Target: an effective electron mass of 0.551 mₑ within 0.030 mₑ, among 14 crystals of three elements. Each candidate is calculated in turn with LAK in VASP. Earlier calculations provide the minimum direct gap of every candidate, listed below.

```
candidate         structure  minimum direct gap (eV)
SrHfSe3    cubic perovskite                     1.44
Zn2TeSe                P3m1                     1.16
ScSbO4                 Cmmm                     2.48
LuYF6                  P2/m                     7.89
Si3SnO8                Immm                     4.72
K2ZnH4               I4/mmm                     3.31
HfZnP2                  R3m                     1.98
La2SO2                P-3m1                     3.75
MgZnO2                  R3m                     2.36
CsSnBr3                Pnma                     3.06
HfSnO4              P-42_1m                     3.47
AlCuO2                 R-3m                     3.06
Pb2SO5                 C2/m                     3.69
Ga3As2P               I-4m2                     1.47
```

The choice is guided by earlier results for crystals of three elements: where the minimum direct gap is larger, the effective electron mass is mostly larger as well.

The search starts with Si3SnO8, whose effective electron mass comes out as 0.358 mₑ. To bring the value up, LuYF6 with a larger minimum direct gap (7.89 eV) is calculated next: 0.543 mₑ. The value falls inside the tolerance, so the search stops with this crystal.